Selection of crystals that contain zinc by minimum optical phonon frequency

Calculations with r2SCAN+D4 in the unnamed code are used to search 8 crystals that contain zinc for a minimum optical phonon frequency of 95.6 cm⁻¹, within 3.0 cm⁻¹. One candidate is calculated at a time.

The following table summarises the mean nearest-neighbour distance of the candidates, taken from earlier calculations.

```
candidate             structure  mean nearest-neighbour distance (Å)
ZnS                      P6_3mc                                 2.32
Mg3Zn2CdSe3S3              P31m                                 2.42
MgZnCd2S4                    Pm                                 2.41
ZnCd2S3                    Imm2                                 2.40
RbZnF3         cubic perovskite                                 2.22
Zn4SeS3                    P3m1                                 2.34
ZnO2                       Pa-3                                 1.68
SrZn2O3                    Immm                                 2.10
```

Previous results for crystals that contain zinc suggest that a larger mean nearest-neighbour distance is mostly accompanied by a lower minimum optical phonon frequency. The next candidate is chosen on this basis. The search begins with Zn4SeS3. Its minimum optical phonon frequency is calculated as 30.8 cm⁻¹. To raise the result, the next crystal has a smaller mean nearest-neighbour distance: SrZn2O3, at 2.10 Å. Its calculation gives 95.9 cm⁻¹. The search is therefore complete, with this crystal as the result after two runs.